For Al4Ga3As6P (Cm), the share of Ga replaced by In is varied until the formation energy lies within 0.01 eV/atom of -0.38 eV/atom. The formation energy at each setting is calculated with PBE in VASP. Runs are available only at 0, 33.3, 66.7 and 100 %.

Run 1 at 33.3 %: -0.41 eV/atom. Below target. A second point at 66.7 % is needed to see the direction and gives -0.40 eV/atom.

Moving on in the same direction to 100 % gives -0.38 eV/atom. The search is complete after three runs, since this value is within the tolerance.